This search varies the biaxial strain in the (0001) plane for Si3Sn (P3m1). The target is a strain normal to the plane of -0.49 %, give or take 0.07 %. The calculations use PBEsol in Quantum ESPRESSO. We can run at -2, -1, +1 and +2 %. No other settings are possible.

The search begins with a run at -2 %, which gives 0.84 %. The current value is too high. The next setting follows from physics, because a crystal that is stretched in a plane usually gets thinner across it. We choose -1 %. It yields 0.44 %. A straight line through the two latest points suggests +1.3 %. Running at +1 %, as close as the settings allow, gives -0.36 %. The direction was right, the step too short. So we continue to +2 %. The result is -0.69 %. No setting meets the target. The results for the neighbours +1 % and +2 % bracket -0.49 %, but both miss the tolerance. The nearest is +1 %, at -0.36 %. Linear interpolation puts the target near +1.4 %.